The question was which of 13 crystals that contain oxygen had a band gap of 4.2 eV, within 0.2 eV. We calculated the band gap one candidate at a time, with PBE+D3(BJ) in Quantum ESPRESSO. Before these calculations, the structures were relaxed with PBEsol.

Each candidate came with a known mean atomic mass, shown below.

| candidate | structure | mean atomic mass (u) |
|---|---|---|
| SiO2 | P3_221 | 20 |
| ZnCdSn2O6 | R3 | 51 |
| Si2N2O | Cmc2_1 | 20 |
| KAuO2 | Cmcm | 67 |
| ZnHgO2 | P3m1 | 74 |
| BaSrO4 | Pmn2_1 | 48 |
| ZnO | wurtzite | 41 |
| SbO2 | C2/c | 51 |
| Ba6SiSnO10 | I-42m | 63 |
| Bi2TeO2 | I4/mmm | 116 |
| La2O3 | P-3m1 | 65 |
| SiGeO4 | F-43m | 27 |
| RbKHgO2 | Cmcm | 71 |

Among crystals that contain oxygen, a higher mean atomic mass had mostly gone with a smaller band gap in earlier results. We used this to choose.

ZnO was calculated first. The band gap was 0.8 eV. This was too low. We picked SiO2, with a lower mean atomic mass of 20 u. The result was 5.8 eV. The linear estimate gave a mean atomic mass of about 27 u. SiGeO4, at 27 u, was the nearest candidate left. Its result was 4.3 eV. That was within the tolerance, so this crystal was the one sought. No more crystals were tried.